### Crystals of space group R3 screened for a target band gap

This memo describes a search among 11 crystals of space group R3 for a crystal whose band gap is 3.14 eV, within 0.20 eV. Each candidate is calculated in turn with PBE in FLEUR. All calculations used structures that had been relaxed beforehand with PBEsol. The following table gives the mean atomic mass of every candidate. These values are known beforehand.

```
candidate,mean atomic mass (u)
Ni3IrSi4,60
ScAl3O6,22
ScAlGaInO6,35
Ru4Si3Ge,70
ScIn3O6,49
LaY3O6,50
YSc2InO6,39
LiTa2AgO6,57
Ni3PtGe4,83
Co3PtSi4,61
InAg4Bi,126
```

In earlier results for crystals of space group R3, the mean atomic mass and the band gap mostly move in opposite directions, so that a higher mean atomic mass tends to mean a smaller band gap. The candidates are picked with this in mind.

First, ScIn3O6 is calculated, giving 2.22 eV.

Since the value is too low, the next choice is ScAlGaInO6, with a lower mean atomic mass of 35 u. The result is 3.19 eV.

With this result, the search for a crystal near 3.14 eV is complete.